**Which pressure gives Cs2AuPtO6 (Fm-3m) the density of states near the Fermi level we want?**

I want the density of states near the Fermi level of Cs2AuPtO6 (Fm-3m) to come to 0.951 states/eV per atom, within 0.010 states/eV per atom, and I search for the pressure that achieves this with PBEsol calculations in Quantum ESPRESSO. All calculations start from structures relaxed with another method, PBE. For this exercise, runs are possible at 0, 5, 10, 15 and 20 GPa only.

I start at 5 GPa and get 1.101 states/eV per atom. Too high, but from one point I do not know which way to move. A second run at 0 GPa gives 1.222 states/eV per atom. According to a linear estimate from the last two runs, about 11.2 GPa should hit the target. The nearest available choice is 10 GPa. It yields 1.013 states/eV per atom. I fit a straight line to the last two runs and read off about 13.0 GPa. The run at 15 GPa, the nearest available setting, gives 0.957 states/eV per atom. The result lies within the tolerance, so I am done after four runs.